**Finding a crystal with a given electron affinity among films with (100) faces that contain oxygen**

Which of 9 films with (100) faces that contain oxygen has an electron affinity of 2.711 eV, within 0.100 eV? We calculate the electron affinity with HSE06@PBE in GPAW, one candidate at a time. All calculations start from structures relaxed beforehand with r2SCAN.

We start from the band gap of each candidate, which earlier calculations provide. The values are collected below.

| candidate | crystal structure | film | band gap (eV) |
|---|---|---|---|
| MgTaNbO6(100) | P-42_1m | 7.1 Å | 4.827 |
| SiGeO4(100) | P2_1 | 13.0 Å | 3.380 |
| ZrGeO4(100) | Cmmm | 13.1 Å | 2.813 |
| LaTaSiGeO8(100) | I-4m2 | 6.9 Å | 4.824 |
| NaSbO3(100) | Pnma | 8.2 Å | 2.567 |
| ZrHfO4(100) | Cmmm | 13.7 Å | 5.627 |
| TaAlO4(100) | C2/m | 5.8 Å | 6.313 |
| Li2SO4(100) | P2_1/c | 8.1 Å | 7.572 |
| ZrSiGe2O8(100) | Cmmm | 9.3 Å | 2.733 |

Earlier results for films with (100) faces that contain oxygen show that those with a larger band gap mostly have a smaller electron affinity. We use this to guide the choice. For SiGeO4(100), our first candidate, the calculation gives 4.854 eV. Too high. Next is TaAlO4(100), whose band gap is larger, at 6.313 eV. Its result is 2.549 eV. The last two results, joined by a straight line, point to a band gap of about 6.107 eV. Among those left, ZrHfO4(100) is closest at 5.627 eV. It gives 2.954 eV. The search ends here without a hit. The rule that guided it, combined with what we computed, points to a band gap somewhere from 5.627 eV to 6.313 eV. There is no untried candidate in that interval, so we stop. For the record, the closest result was the one for TaAlO4(100), at 2.549 eV.